In this exercise we ask at which biaxial strain in the (001) plane the mean nearest-neighbour distance of Sr2TiNbO6 (I4/m) reaches 2.15 Å, within 0.01 Å. We answer it with PBEsol calculations in VASP. Keep in mind that results can be obtained for -3, -1.5, 0, +1.5 and +3 % only, so those are the settings we can check.

Run one is at 0 % and yields 2.11 Å. With the result too low, we use a piece of physics: stretching a crystal usually moves its atoms apart. That puts the next setting at +1.5 %, and the calculation gives 2.13 Å. A straight line through the last two runs reaches the target at about +3.0 %. The nearest available setting is +3 %, and it gives 2.15 Å. This is within the tolerance, so the search ends here.